Searching crystals that contain boron for a target formation energy

Task: among 13 crystals that contain boron, find one whose formation energy is −0.271 eV/atom, within 0.040 eV/atom. Candidates are computed one after another. We use PBEsol in ABINIT 10.8.3. Earlier calculations give the mean nearest-neighbour distance of each candidate. The table lists these values.

| candidate | structure | mean nearest-neighbour distance (Å) |
|---|---|---|
| WMoB4 | P-3m1 | 1.9331 |
| AlBSb2 | R3m | 2.3812 |
| GaBP2 | P3m1 | 2.0747 |
| InBN2 | R3m | 1.7024 |
| In2BP3 | Imm2 | 2.1747 |
| GaBPN | Pmn2_1 | 1.7653 |
| AlBAsN | R3m | 1.7902 |
| Al2BAs2P | P3m1 | 2.2334 |
| LuB2 | P6/mmm | 2.1022 |
| GaInB2N4 | P3m1 | 1.6980 |
| AlBN2 | P3m1 | 1.6420 |
| LiBO2 | P2_1/c | 1.4976 |
| AlGa2BN4 | Pm | 1.7461 |

Among crystals that contain boron, a larger mean nearest-neighbour distance mostly goes with a higher formation energy. Earlier results show this. We use it to pick the next candidate.

1. InBN2 is calculated first. Its formation energy is 0.034 eV/atom.
2. The result lies above the target. So we move to a smaller mean nearest-neighbour distance. LiBO2, with 1.4976 Å, gives −2.425 eV/atom.
3. A linear estimate asks for a mean nearest-neighbour distance of about 1.6770 Å. Of the remaining crystals, GaInB2N4 is nearest, with 1.6980 Å. This gives −0.249 eV/atom.

That is the crystal we wanted. The search took three runs.